**Control of the mean nearest-neighbour distance of Ga5Co2Ru3 (R-3m) by the biaxial strain in the (0001) plane**

For Ga5Co2Ru3 (R-3m), we search for the biaxial strain in the (0001) plane that gives a mean nearest-neighbour distance of 2.503 Å, within 0.001 Å, using PBE as implemented in Quantum ESPRESSO. We compute this quantity only at -1.5, 0, +1.5 and +3 %.

The search begins at 0 %, which yields 2.513 Å.

The value exceeds the target. Since one run does not reveal the direction, we calculate a second point at +3 % and obtain 2.486 Å.

The straight line through the two most recent points crosses the target at roughly +1.1 %. Running at +1.5 %, as close as the settings allow, gives 2.504 Å.

The result meets the tolerance, and no further runs are needed.